# Locating a target Young's modulus among crystals that contain tin

Among 12 crystals that contain tin, the search is for one with a Young's modulus of 32.78 GPa within 2.00 GPa, using MACE-MPA-0+D3(BJ) calculations in MACE, one candidate at a time. Each candidate's volume per atom, known from earlier calculations, appears in the following table.

```
candidate          volume per atom (Å³)
ZnSnTe2 (R3m)                     31.59
Mg2TiSnO6 (R3)                    10.96
HfSn4S10 (C2/m)                   22.12
ZrSn3Se8 (P-3m1)                  25.48
SnPbI6 (R3)                       41.54
HfTiSn2S8 (C2/m)                  21.89
CaSn3Se3S (Pm-3m)                 25.89
Hf2Sn2Se3S5 (Cm)                  23.13
Sn4SeS7 (P3m1)                    22.59
Sn3Se4S2 (P3m1)                   24.62
MoSnS4 (P-6m2)                    19.45
Mg2SnTe3 (Immm)                   27.28
```

The choice draws on earlier results for crystals that contain tin: those with a larger volume per atom mostly show a lower Young's modulus. First in line is CaSn3Se3S, whose Young's modulus is 55.95 GPa. Too high. Next comes ZnSnTe2, whose volume per atom is larger, at 31.59 Å³, and its result is 33.85 GPa. Its value matches the target of 32.78 GPa within the tolerance, so the search ends here.